**A search over strain along [0001] under uniaxial stress for a chosen minimum direct gap of AlGa3P4 (P3m1)**

The aim was to find the strain along [0001] under uniaxial stress at which the minimum direct gap of AlGa3P4 (P3m1) reached 2.454 eV, within 0.020 eV. This was done with HSE06@PBE calculations in GPAW. These calculations were based on structures that had earlier been relaxed with PBEsol. Runs could be performed only at -2, -1, 0, +1 and +2 %.

A first run was made at −2 % and gave 2.140 eV. At the outermost setting the value was too low. This left the settings on one side only, and of these −1 % was taken next. It gave 2.237 eV. A straight line through the last two runs reached the target at about +1.2 %. The nearest available setting was +1 %, which gave 2.401 eV. Drawing a straight line through the last two results placed the target near +1.6 %. The closest setting available was +2 %, and it gave 2.455 eV. The search was therefore finished, having reached 2.454 eV within the tolerance.